Here I try to find, out of 9 zinc-doped crystals, one whose maximum gap near the Fermi level is 6.708 eV within 0.200 eV. Each candidate is calculated separately with r2SCAN in the unnamed plane-wave code.

Earlier calculations provide the distance to the site's neighbours for each candidate, as follows.

| candidate | crystal structure | defect | mean distance to neighbours (Å) |
|---|---|---|---|
| Ga3InAs4 | Amm2 | Zn-doped, cell of 32 atoms | 2.425 |
| PbTe | rock salt | Zn-doped, cell of 32 atoms | 3.194 |
| CuBSe2 | I-42d | Zn-doped, cell of 40 atoms | 2.436 |
| MgAg2SnTe4 | I-42m | Zn-doped, cell of 40 atoms | 2.692 |
| InCuTe2 | I-42d | Zn-doped, cell of 32 atoms | 2.668 |
| Al2Ga4P5N | C2 | Zn-doped, cell of 36 atoms | 2.068 |
| TaInO4 | P2/c | Zn-doped, cell of 24 atoms | 2.118 |
| CdAg2SiS4 | Pmn2_1 | Zn-doped, cell of 32 atoms | 2.367 |
| MgF2 | P4_2/mnm | Zn-doped, cell of 24 atoms | 2.027 |

Earlier results for zinc-doped crystals show that those with a larger distance to the site's neighbours mostly have a smaller maximum gap near the Fermi level. I used this to choose among the candidates.

For Zn-doped PbTe, the first candidate, I get 1.041 eV. The result is too low. I move to a smaller distance to the site's neighbours and try Zn-doped TaInO4 (2.118 Å), which gives 4.221 eV. To bring the value up, I pick Zn-doped MgF2, with a smaller distance to the site's neighbours (2.027 Å), and get 6.815 eV. So this crystal is the one I was looking for, found after three runs.